**Films that contain sulfur: locating a crystal with a chosen electron affinity**

Target: an electron affinity of 5.03 eV, within 0.05 eV. Candidates: 10 films that contain sulfur. Method: PBE in CP2K, one candidate per run. The crystal structures were relaxed with PBEsol beforehand. The band gap of the candidates, from earlier calculations, is listed below.

| candidate | crystal structure | film | band gap (eV) |
|---|---|---|---|
| Ag2GeS3(010) | Cmc2_1 | 6.9 Å | 1.30 |
| GeSn2Te2S(11-20) | P3m1 | 4.2 Å | 1.03 |
| NaBiS2(010) | Fdd2 | 5.8 Å | 1.00 |
| ZnS(110) | zinc blende | 5.7 Å | 2.40 |
| Sn3TeSe3S2(110) | – | 8 Å, Te at the surface | 0.39 |
| Mg5Se2S3(010) | Cm | 4.1 Å | 3.39 |
| Hg2SeS(010) | Cm | 6.4 Å | 1.23 |
| PdSeS(100) | Pca2_1 | 5.8 Å | 0.69 |
| LiAlS2(11-20) | P3m1 | 5.6 Å | 2.87 |
| Al2CS(11-20) | P3m1 | 3.4 Å | 1.84 |

Among films that contain sulfur, those with a larger band gap mostly have a smaller electron affinity, according to earlier results. The search uses this trend.

First, Mg5Se2S3(010): the electron affinity is 3.26 eV. Below the target, the search moves to a smaller band gap and takes Sn3TeSe3S2(110) (0.39 eV). This gives 5.06 eV. This crystal matches the target of 5.03 eV. No further candidates are needed.